For Al2Ga2Se3S (P3m1), we search for the pressure that yields a band gap of 0.868 eV within 0.030 eV, running rev-vdW-DF2 calculations in Quantum ESPRESSO. Only the settings 0, 1, 3 and 4 GPa enter the calculations, so the answer must come from among them.

The search starts at 4 GPa, where the result is 0.700 eV. With the first run at the edge of the range and its value too low, every remaining candidate lies on one side. The search turns to 1 GPa and obtains 0.932 eV.

Since the runs at 1 GPa and 4 GPa bracket the target, we try 3 GPa, which lies between them, and obtain 0.758 eV. Between the adjacent settings 1 GPa and 3 GPa, the result passes through 0.868 eV, but neither setting comes within the tolerance. Of the two, 1 GPa lies closer, giving 0.932 eV. Interpolating linearly, the target corresponds to roughly 1.7 GPa.